# Finding a target change in volume per atom among magnesium-doped crystals

The goal is a crystal with a change in volume per atom of 2.719 %. A deviation of up to 0.060 % is accepted. There are 9 magnesium-doped crystals to choose from. We calculate them one by one with r2SCAN+D4 in the unnamed code. For each candidate, the distance to the site's neighbours is known from earlier work. The table collects these results.

| candidate | crystal structure | defect | mean distance to neighbours (Å) |
|---|---|---|---|
| ZnSiO3 | Ibam | Mg-doped, cell of 40 atoms | 1.923 |
| Al4Ga2As3P3 | P3m1 | Mg-doped, cell of 48 atoms | 2.480 |
| AlGaInP3 | P3m1 | Mg-doped, +1% biaxial strain in the (0001) plane, cell of 24 atoms | 2.489 |
| CdSe | rock salt | Mg-doped, cell of 54 atoms | 2.781 |
| LiO | P6_3/mmc | Mg-doped, cell of 32 atoms | 1.999 |
| Ga3InSb4 | Cm | Mg-doped, cell of 32 atoms | 2.729 |
| InP | rock salt | Mg-doped, cell of 32 atoms | 2.744 |
| Bi2Te2S | R-3m | Mg-doped, cell of 35 atoms | 2.841 |
| AlInP2 | P-4m2 | Mg-doped, cell of 32 atoms | 2.510 |

Earlier work on magnesium-doped crystals shows a trend. A larger distance to the site's neighbours mostly comes with a smaller change in volume per atom. The next candidate is chosen with this in mind.

We start with Mg-doped Al4Ga2As3P3. The calculated change in volume per atom is 0.660 %. The value falls short of the target. A smaller distance to the site's neighbours is called for. Mg-doped LiO has 1.999 Å and gives 2.692 %. This is the crystal that was looked for. The search took two runs.